**Search over biaxial strain in the (001) plane for a set in-plane stress of Si3GeO8 (Cmmm)**

Question: at which biaxial strain in the (001) plane does the in-plane stress of Si3GeO8 (Cmmm) reach -8.81 GPa, within 0.80 GPa? Calculations with LDA in SIESTA are used to find out. The available settings are -1.6, -0.8, +0.8 and +1.6 %, and no others can be run.

At -0.8 % the result is -4.38 GPa. More stretching needs more tensile stress. With the value too high, that points to -1.6 % as the next setting. Result: -9.07 GPa. This meets the target of -8.81 GPa. Search ends. Interpolation between the runs puts exactly -8.81 GPa at about -1.556 %.